Among 10 films that contain oxygen, a crystal with an ionisation energy of 8.474 eV (tolerance 0.100 eV) was sought. Each candidate was calculated in turn with LDA in GPAW 26.7.0. Before these calculations, all structures were relaxed with PBE.

The table below records the band gap of each candidate, as obtained in earlier calculations.

```
candidate       crystal structure                    film  band gap (eV)
TiSnPb2O6(100)               I4/m                  11.4 Å            1.9
Li2SO4(100)                P2_1/c                   8.1 Å            5.8
ZnO(10-10)               wurtzite                   8.5 Å            1.0
AlGaWO6(100)              P-42_1m                   9.2 Å            1.3
TiO2(010)                    Pbca                   4.6 Å            3.2
Cu3AgO2(0001)                   –  12 Å, O at the surface            0.8
CO2(100)                 P4_12_12                   6.1 Å            4.8
Si2N2O(010)                Cmc2_1                   8.3 Å            3.0
GeO2(001)                    Pa-3                   4.8 Å            1.0
Bi2SeO2(101)               I4/mmm                  11.2 Å            1.2
```

For films that contain oxygen, earlier results indicated that the ionisation energy was mostly higher where the band gap was larger. The search made use of this.

1. The search started with Cu3AgO2(0001), which gave 5.746 eV.
2. With the result too low, the search moved to a larger band gap: CO2(100) (4.8 eV), which gave 9.201 eV.
3. Too high. The next candidate, TiO2(010), had a smaller band gap (3.2 eV) and gave 8.421 eV.

This crystal fulfilled the target, 8.474 eV, and the search ended after three runs.